The question was at which biaxial strain in the (001) plane the density of PtSb2 (Pa-3) came to 10.271 g/cm³, within 0.020 g/cm³. This was answered by r2SCAN calculations in VASP. The runs were limited to 0, +1, +2 and +3 %. No other settings were possible.

The series began at 0 %, with a result of 10.603 g/cm³. Since the value was too high and stretching a crystal usually lowers its density, the setting was moved to +1 %. That run gave 10.439 g/cm³. From a straight line through the last two points, the target lay at about +2.0 %. At +2 %, the nearest available setting, the result was 10.277 g/cm³. That met the target within the tolerance. The search was closed after three runs.